We want to find the thickness of a film with (001) faces at which the work function of Fe (bcc) reaches 3.54 eV, within 0.01 eV. To answer this, we run PBE calculations in SIESTA 5.4.2. All structures had first been relaxed with PBEsol, and the calculations were then done on those structures. Keep in mind that runs are possible at 4.2, 7, 9.8 and 12.6 Å and at no other settings.

We begin at 9.8 Å, which gives 3.56 eV. This is too high, and a single run does not tell us which way to go, so we make a second run at 12.6 Å. It gives 3.58 eV.

That took us further from the target, so we try 7 Å instead, on the other side, and obtain 3.54 eV. With this, the target of 3.54 eV is met within the tolerance, and we stop.